### Search over share of In replaced by Al for a target density in GaIn3TeSe3 (Cm)

Calculations with PBE+D3(BJ) in VASP serve to locate the share of In replaced by Al at which GaIn3TeSe3 (Cm) reaches a density of 5.1 g/cm³, within 0.1 g/cm³. The available settings were limited to 0, 33.3, 66.7 and 100 %.

The first run, at 0 %, gives 5.5 g/cm³. Starting at the edge of the range produced a result that was too high. The search therefore continues on the one remaining side with 33.3 %, for which the calculation gives 5.1 g/cm³. Here the target of 5.1 g/cm³ is met within the tolerance, after two runs in total.